This search targets a band gap of 1.53 eV (within 0.04 eV) for ZnTe (zinc blende), varying the thickness of a film with (110) faces. All runs use PBE in VASP 6.6.1. Runs can be performed at 4.4, 8.7, 13.1 and 17.5 Å, but not at any intermediate setting.

At 8.7 Å, the first result is 1.74 eV. The value is above the target. A second run at 4.4 Å is needed to find the direction, and gives 2.32 eV. The last step went the wrong way, so we try 13.1 Å, on the other side, which gives 1.53 eV. This is within the tolerance, so the search ends here after three runs.